## Choosing biaxial strain in the (001) plane to set the band gap of KLi3GeO4 (P-1)

I search for the biaxial strain in the (001) plane that brings the band gap of KLi3GeO4 (P-1) to 3.63 eV ± 0.01 eV, calculating with PBEsol in VASP. Available settings: -1.5, -1, -0.5 and 0 %. Calculations at other settings are not possible.

The first run, at 0 %, gives 3.59 eV. My first run used the setting at one end of the range, and its result came out too low. That leaves only settings on one side, so I ran -1 % next, which gives 3.65 eV.

A straight line through the last two runs reaches the target at about -0.67 %. The nearest available setting is -0.5 %, which gives 3.62 eV. It matches the target of 3.63 eV within the tolerance. Search complete.